Among 10 crystals of space group C2/m, I searched for one whose effective hole mass equals 1.26 mₑ to within 0.04 mₑ, using r2SCAN calculations in VASP, one candidate at a time. Each candidate's band gap was already available from earlier calculations. I list them here.

| candidate | band gap (eV) |
|---|---|
| YScAlN3 | 0.8 |
| Mg3Te2S | 0.9 |
| TaAlO4 | 4.6 |
| YScGaN3 | 1.1 |
| Na7Ag2P3 | 0.6 |
| TaZn2N3 | 1.4 |
| Cd3Pb9Te6Se4S2 | 0.8 |
| LaAlAu2O4 | 1.6 |
| YScBN3 | 0.7 |
| SrCaCd4As4 | 0.7 |

In earlier results for crystals of space group C2/m, the ones whose band gap is larger mostly have an effective hole mass that is larger. This trend, which I apply only within crystals of space group C2/m, guided the choice.

The effective hole mass of Mg3Te2S, the first candidate, is 0.35 mₑ. Because this is too low, I picked LaAlAu2O4 next, with a larger band gap (1.6 eV). The calculation yields 0.55 mₑ. From a linear estimate based on the last two results, the target corresponds to a band gap near 4.1 eV. The closest remaining candidate is TaAlO4, with 4.6 eV. Its result is 2.67 mₑ. I stopped the search at this point. The results and the search rule put the wanted band gap between 1.6 eV and 4.6 eV, but no untried candidate lies in this interval. Of the crystals I computed, LaAlAu2O4 came closest, at 0.55 mₑ.